Searching films that contain phosphorus for a wanted electron affinity

We looked for a crystal among 13 films that contain phosphorus whose electron affinity is 4.520 eV, with a tolerance of 0.060 eV. Each candidate was calculated in turn with PBEsol in SIESTA. The structures we used were relaxed beforehand with a different method, r2SCAN. For each candidate, the band gap is known from previous calculations:

\begin{tabular}{lrrr}
\hline
candidate & crystal structure & film & band gap (eV) \\
\hline
AlGa3InP5(11-20) & R3m & 7.8 Å & 1.26 \\
Ga2PN(11-20) & P3m1 & 3.5 Å & 2.25 \\
GaInP2(11-20) & R3m & 8.0 Å & 1.33 \\
Al3AsPN(010) & Imm2 & 3.7 Å & 1.31 \\
NaSnP(11-20) & P6\_3mc & 5.9 Å & 0.98 \\
In5P3N2(11-20) & R3m & 7.8 Å & 0.70 \\
BP(10-10) & wurtzite & 16.5 Å & 0.42 \\
In3AsP2(11-20) & P3m1 & 6.3 Å & 0.61 \\
B2PN(11-20) & R3m & 7.2 Å & 0.17 \\
AlGaIn2P4(010) & Cm & 4.0 Å & 1.97 \\
Cs4CdAsP(11-20) & R3m & 15.5 Å & 0.50 \\
Al2In2P3N(11-20) & P3m1 & 7.7 Å & 1.20 \\
In3AsPN(11-20) & P3m1 & 6.0 Å & 0.46 \\
\hline
\end{tabular}

Our choice was guided by earlier results for films that contain phosphorus, where those with a larger band gap mostly have a smaller electron affinity.

We started with Cs4CdAsP(11-20), which gives 1.266 eV.

That falls short of the target. Moving to a smaller band gap, we tried B2PN(11-20) at 0.17 eV, which gives 4.879 eV.

From a straight line through the last two results, the target lies at a band gap of about 0.20 eV. The nearest candidate left is BP(10-10), with 0.42 eV, giving 4.480 eV.

This crystal fits the target of 4.520 eV, and the search ends after three runs.